The question was what pressure brings the mean nearest-neighbour distance of SrBiSbO6 (P312) to 2.054 Å, give or take 0.003 Å. I searched for the answer with PBEsol in VASP. Any run I do has to be at one of 0, 5, 10, 15 and 20 GPa, as no other settings are possible.

My first run, at 10 GPa, gave 2.047 Å. The last result was too low, and since pressure usually brings the atoms closer together, 5 GPa was the sensible next setting. That run gave 2.063 Å. I ended without a setting that works. 5 GPa and 10 GPa are adjacent settings whose results bracket 2.054 Å, yet both miss the tolerance. 10 GPa comes closest at 2.047 Å, and interpolating linearly puts the target near 7.8 GPa.